Crystals of three elements and the search for a wanted effective hole mass

This section searches 13 crystals of three elements for an effective hole mass of 1.3 mₑ, with a tolerance of 0.1 mₑ. We compute the effective hole mass of one candidate after another with PBEsol in VASP.

Previous calculations provide the band gap of all candidates, and the following table summarizes them.

```
candidate  structure  band gap (eV)
HfSiO4      I4_1/amd           5.32
GaBP2           Ima2           0.51
Ce2HfO6        P-3m1           1.71
Si22GeSn          P1           0.37
Na2CuP          Cmcm           0.58
Ga7As3P4          R3           1.21
MgZnSe2       P6_3mc           1.56
Li3NbS4        P-43m           2.79
Zn5TeS4        I-4m2           1.01
CaTiO3          Amm2           2.22
AlIn5P6           Cm           0.90
CsLiSe2     P6_3/mmc           1.03
Mg3Te2Se       I-4m2           2.09
```

Among crystals of three elements, a larger band gap mostly goes with a larger effective hole mass, as earlier results show. The search uses this relation to choose its candidates.

A first calculation, for GaBP2, returns 0.3 mₑ.

This result is too low, so we turn to a crystal with a larger band gap: CaTiO3, whose band gap is 2.22 eV. It gives 1.3 mₑ.

The crystal therefore satisfies the condition, and the search stops here.